Screening sheets that contain antimony for a target energy above the bulk

Which of 9 sheets that contain antimony has an energy above the bulk within 0.010 J/m² of 0.168 J/m²? Candidates are calculated one by one with r2SCAN+D3(BJ) in VASP.

The mean nearest-neighbour distance of each candidate is known from earlier calculations and is listed below.

```
candidate             form  mean nearest-neighbour distance (Å)
GaSb3Te2SeS3      2 layers                                 2.62
YSbI6         single layer                                 3.03
ScSbSe3       single layer                                 2.72
SbPO4         single layer                                 1.61
BiSbI6        single layer                                 3.04
Sb2S2O        single layer                                 2.27
Sb4Te4SeS         2 layers                                 2.87
BiSbS3        single layer                                 2.53
BiSb3Te3Se3   single layer                                 2.88
```

The candidates are sheets that contain antimony. For such sheets that contain antimony, earlier results link a larger mean nearest-neighbour distance with a lower energy above the bulk in most cases. The choice relies on this link.

Starting with BiSbS3, the result is 0.266 J/m².

The result is too high, so the next candidate has a larger mean nearest-neighbour distance: BiSb3Te3Se3, at 2.88 Å. It gives 0.327 J/m².

The rule of thumb fails for BiSb3Te3Se3, whose result lies further from the target. The mean nearest-neighbour distance is thus not decisive on its own, and further candidates are calculated. Since the value is above the target, a crystal with a larger mean nearest-neighbour distance is chosen next. This is BiSbI6 (3.04 Å), which gives 0.169 J/m².

This is within the tolerance. The search ends after three runs with this crystal.